## Finding a target density among crystals of space group Pnma

Goal: which of 15 crystals of space group Pnma has a density of 3.59 g/cm³, within 0.30 g/cm³? Density calculated one candidate at a time, with PBE in CP2K 2026.2.

Known mean atomic mass for each candidate:

```
candidate,mean atomic mass (u)
TiB,29
YAlO3,33
BiF3,66
Al2SnO5,32
CoNiSi,49
TiSe,63
TiPtSi,90
Al2SiO5,20
NaLiO,15
In2O3,56
PdWSi,106
NiGe,66
Al2GeO5,26
CoWSi,90
AlNi,43
```

Earlier results on crystals of space group Pnma: mean atomic mass and density mostly rise together. A higher mean atomic mass usually means a higher density. This guides which candidate to try.

Run 1 is NiGe. Its density comes out at 7.80 g/cm³. Too high. Next comes Al2GeO5, whose mean atomic mass is lower at 26 u. Its result is 3.79 g/cm³. This is the crystal we were looking for. The search ends.